Task: among 13 crystals of three elements, find one with a maximum zone-centre phonon frequency without LO shift of 202.27 cm⁻¹, within 20.00 cm⁻¹. The maximum zone-centre phonon frequency without LO shift is calculated one candidate at a time with r2SCAN in the unnamed plane-wave code. Below, the volume per atom of each candidate, taken from earlier calculations.

| candidate | volume per atom (Å³) |
|---|---|
| HfTa3C4 (P4/mmm) | 11.402 |
| SrCd3O4 (Pm-3m) | 14.018 |
| NiRuSi2 (P2_1) | 11.996 |
| InAuS2 (I-42d) | 24.164 |
| WMoN2 (P-6m2) | 10.009 |
| NiCu2Hg (P4/mmm) | 13.329 |
| Sc3AlN4 (Cmmm) | 10.652 |
| Ti4C3N (Pm-3m) | 9.946 |
| GeSnPb4 (P3m1) | 37.529 |
| MgZn4O5 (I-4m2) | 11.799 |
| Ta3Ru2W (P4/mmm) | 16.095 |
| WTeO6 (R-3) | 12.162 |
| Ta2Nb3N5 (P-6m2) | 10.827 |

Earlier results for crystals of three elements show that a larger volume per atom mostly goes with a lower maximum zone-centre phonon frequency without LO shift. This guides the choice. HfTa3C4 comes first, with a maximum zone-centre phonon frequency without LO shift of 635.74 cm⁻¹. To bring the value down, the next candidate has a larger volume per atom: Ta3Ru2W (16.095 Å³). It returns 205.82 cm⁻¹. With this result, the crystal sought is identified.